# Searching crystals of space group I-4m2 for a wanted effective electron mass

Using LDA in CP2K 2026.2, we calculate the effective electron mass of 13 crystals of space group I-4m2 one at a time until one comes to 0.426 mₑ, within 0.020 mₑ.

For each candidate, the minimum direct gap is available from previous calculations and is listed below.

```
candidate    minimum direct gap (eV)
Zn4CdSe5                        0.97
Zn4CdS5                         1.69
AlIn2N3                         0.61
AlIn6P7                         0.80
VInSi2O8                        1.20
Zn4CdTe5                        1.21
Zn3SeS2                         1.68
Ga2CuPS2                        0.37
ScAl2N3                         2.36
Mg2Zn2CdSe5                     1.27
B3PN2                           1.56
Zn2CdS3                         1.48
Ga3As2P                         0.83
```

Earlier results for crystals of space group I-4m2 show that those with a larger minimum direct gap mostly have a larger effective electron mass, and we use this to guide the choice.

We start with Ga2CuPS2, which gives 0.102 mₑ. Since this falls short, the next candidate should have a larger minimum direct gap. We take AlIn6P7, with 0.80 eV, and get 0.070 mₑ. The result for AlIn6P7 moved away from the target, against the rule of thumb, so the minimum direct gap is not all that counts. We carry on with the search. To bring the result up, we choose Zn4CdTe5, whose minimum direct gap is larger at 1.21 eV. The calculation gives 0.083 mₑ. To bring the result up, we choose B3PN2, whose minimum direct gap is larger at 1.56 eV. The calculation gives 0.413 mₑ. This is the crystal we were looking for, and the search ends here.